Screening crystals of space group C2 for a target longitudinal speed of sound

Target: a longitudinal speed of sound of 4.120 km/s, within 0.100 km/s, among 12 crystals of space group C2. Candidates are calculated sequentially with SevenNet-0 in SevenNet 0.13.0.

The mean nearest-neighbour distance of each candidate is known from earlier calculations and is listed below.

| candidate | mean nearest-neighbour distance (Å) |
|---|---|
| Zr2Hf2TiAlN6 | 2.15 |
| TaNb3N4 | 2.23 |
| CdSi2PbO7 | 1.75 |
| LiTaNbAgO6 | 2.02 |
| CdSi2GeO7 | 1.71 |
| Zn3Cd6HgTe8Se2 | 2.73 |
| ZrHf5N2 | 2.25 |
| Ti2GeO6 | 1.78 |
| LuYSi2O7 | 1.75 |
| TaVSi2Ge2 | 2.58 |
| CdSi2SnO7 | 1.73 |
| Ga2CuAgTe2Se2 | 2.54 |

The search draws on a trend seen in earlier results for crystals of space group C2, where a larger mean nearest-neighbour distance mostly comes with a lower longitudinal speed of sound.

The search starts with CdSi2PbO7. Its longitudinal speed of sound comes out at 5.604 km/s.

Too high. The next choice is LiTaNbAgO6, whose mean nearest-neighbour distance of 2.02 Å is larger, and it yields 4.062 km/s.

The value is close enough to 4.120 km/s, so this is the crystal required.